Using PBE+D3(BJ) in VASP, we search for the biaxial strain in the (010) plane at which the density of W2Mo2Te3S5 (Cm) equals 7.43 g/cm³, give or take 0.02 g/cm³. Calculations are available only at -1.5, -0.75, 0, +0.75 and +1.5 %, so the answer has to be one of these settings.

The first run, at 0 %, gives 7.33 g/cm³.

Because stretching a crystal usually lowers its density and the current value is too low, the search moves to −1.5 %. The result there is 7.53 g/cm³.

From a straight line through the two latest points, the target should lie at roughly −0.75 %. A run at −0.75 %, the nearest setting to this, yields 7.43 g/cm³.

The result is therefore acceptable and no further runs are needed.